Using GPAW 26.7.0 and PBE, we look for the thickness of a film with (111) faces at which the calculated mean nearest-neighbour distance of Mg2Ge (antifluorite) equals 2.7495 Å, allowing a deviation of 0.0006 Å. Keep in mind that runs are available only at 3.7, 7.4, 11.1 and 14.8 Å, so the answer has to be one of these values.

Our first run is at 11.1 Å, and it comes out at 2.7399 Å. Because the result is too low and a single run says nothing about the direction, we add a run at 14.8 Å. The result is 2.7496 Å. That is close enough to the target of 2.7495 Å, and the search stops after two runs.